## Finding a crystal with a given mean nearest-neighbour distance among crystals that contain iridium

Which of 15 crystals that contain iridium has a mean nearest-neighbour distance of 2.66 Å, within 0.03 Å? To answer this, the mean nearest-neighbour distance of one candidate after another is calculated with PET-OMat-S+D3(BJ) in UPET.

The mean atomic mass is already known for each candidate and is listed in the following table.

| candidate | mean atomic mass (u) |
|---|---|
| TaIrTe4 (Pmn2_1) | 147.26 |
| CoIrSi2 (P2_1) | 76.83 |
| K6CrIrF12 (R-3m) | 35.34 |
| IrSbSe (Pca2_1) | 130.98 |
| IrSbS (Pca2_1) | 115.35 |
| Li4IrRuO6 (C2) | 34.75 |
| IrAs2 (P2_1/c) | 114.02 |
| TiIrBr6 (C2/c) | 89.94 |
| IrSbTe (Pca2_1) | 147.19 |
| Ir2Pb2O7 (Fd-3m) | 82.80 |
| TiAlIrRu (P4mm) | 92.03 |
| TiIrBr6 (C2) | 89.94 |
| IrBi2 (P2_1/c) | 203.39 |
| IrP2 (P2_1/c) | 84.72 |
| CuIrF8 (Imm2) | 40.77 |

In earlier results for crystals that contain iridium, candidates with a higher mean atomic mass have mostly had a larger mean nearest-neighbour distance. This is used here to narrow the choice. We begin with IrP2, for which the calculation gives 2.25 Å. The result lies below the target, so the next choice is TaIrTe4, with a higher mean atomic mass of 147.26 u. This gives 2.71 Å. A straight line through the last two results puts the target at a mean atomic mass of about 140.46 u. Of the candidates left, IrSbTe (147.19 u) comes nearest, and it gave 2.65 Å. This crystal is therefore the one that was looked for, and the search ends here.